The lattice thermal conductivity at 300 K of Al2BP3 (I-4m2) depends on the strain along [100] under uniaxial stress. We look for the strain along [100] under uniaxial stress that gives 45.96 W/(m K), within 0.10 W/(m K). For this we run PET-OMat-S calculations in UPET 0.3.1. The runs are limited to -1, -0.5, 0, +0.5 and +1 %.

The first setting tried is 0 %. It yields 45.53 W/(m K). The value is too low. To find the direction, we try -1 %. This gives 46.30 W/(m K). A straight line through the last two runs reaches the target at about -0.56 %. The nearest available setting is -0.5 %. It gives 46.21 W/(m K). The target, 45.96 W/(m K), falls between the results for -0.5 % and 0 %. No setting lies between these two. Neither result is close enough. The best available is -0.5 %, which gives 46.21 W/(m K). Linear interpolation puts the target at about -0.32 %.